Finding the strain along [100] under uniaxial stress that gives Cd3Te2Se (I-4m2) its target volume per atom

This search fixes the strain along [100] under uniaxial stress for which Cd3Te2Se (I-4m2) reaches a volume per atom of 31.72 Å³, give or take 0.02 Å³. Calculations: bond-order, LAMMPS 22 Jul 2025. The setup allows runs at -3.6, -2.4, -1.2 and 0 % and at no other settings.

The run at -2.4 % gives 31.44 Å³.

The value so far is too low. Since stretching a crystal usually gives it more volume, the next run moves to 0 %, which gives 31.73 Å³.

That lies close enough to 31.72 Å³, and the search ends after two runs.